Among 13 crystals that contain gallium, we look for one whose maximum zone-centre phonon frequency without LO shift lies within 20.00 cm⁻¹ of 442.77 cm⁻¹. The calculations use SevenNet at the SevenNet-l3i5 level, one candidate at a time.

Each candidate's mean atomic mass has already been determined and is shown in the following table.

| candidate | structure | mean atomic mass (u) |
|---|---|---|
| Ga4SbN3 | Amm2 | 55.33 |
| Ga2CO | R3m | 41.86 |
| EuAl3Ga | I-4m2 | 60.53 |
| YSc2GaN4 | I4/mmm | 38.07 |
| YGaIn2N4 | I-4 | 55.54 |
| AlGaS3 | R-3 | 38.58 |
| Al2Ga2GeO8 | C2/m | 30.31 |
| Sc2AlGaO6 | Cm | 28.26 |
| Ga2SiGeO7 | Cm | 32.01 |
| GaInP2 | P-4m2 | 61.62 |
| AlGa3Cu4O8 | P-3m1 | 38.65 |
| Al2GaAs3 | I-4m2 | 58.08 |
| GaIn2AsN4 | I-4 | 53.79 |

In earlier results for crystals that contain gallium, crystals whose mean atomic mass is higher mostly have a maximum zone-centre phonon frequency without LO shift that is lower. This trend steers the search.

For the first candidate, Ga2CO, the result is 647.99 cm⁻¹.

As the value exceeds the target, a crystal with a higher mean atomic mass is chosen next. This is GaIn2AsN4, at 53.79 u, and the result is 561.45 cm⁻¹.

Since the value is too high, EuAl3Ga is tried next because of its higher mean atomic mass of 60.53 u. Its result is 352.11 cm⁻¹.

Drawing a straight line through the two most recent results points to a mean atomic mass near 57.61 u. We therefore try Al2GaAs3 (58.08 u) and obtain 365.00 cm⁻¹.

Since the value is too low, Ga4SbN3 is tried next because of its lower mean atomic mass of 55.33 u. Its result is 435.55 cm⁻¹.

With this result inside the tolerance, the crystal sought has been found.